The aim is to locate the strain along [010] under uniaxial stress for which In2SbCl (Pmn2_1) has a minimum direct gap of 0.44 eV, accurate to 0.01 eV, and VASP 6.6.1 calculations at the PBEsol level serve this purpose. Only the settings -2, -1, 0, +1 and +2 % are accessible to the calculations, which restricts the comparison to these points.

The search begins at 0 %, where the result is 0.48 eV. The result exceeds the target, but one run alone does not reveal which way to move, so a further calculation at +2 % follows and gives 0.40 eV. A straight line through the last two runs reaches the target at about +1.0 %, and the nearest available setting, +1 %, gives 0.44 eV. This lies within the tolerance, and the search ended there.